MoTeSe (single layer): setting the electron affinity by strain along the line at right angles to a shortest lattice vector under uniaxial stress

Using CP2K with PBE, we look for the strain along the line at right angles to a shortest lattice vector under uniaxial stress at which the electron affinity of MoTeSe (single layer) comes to 3.774 eV, to within 0.009 eV. Sampling is restricted to -1.2, 0, +1.2 and +2.4 %, with nothing in between.

At 0 %, the first run gives 3.833 eV.

Since the value is too high and a single run cannot tell the direction, −1.2 % is tried next, giving 3.779 eV.

The target of 3.774 eV is met within the tolerance, and the search is complete after two runs.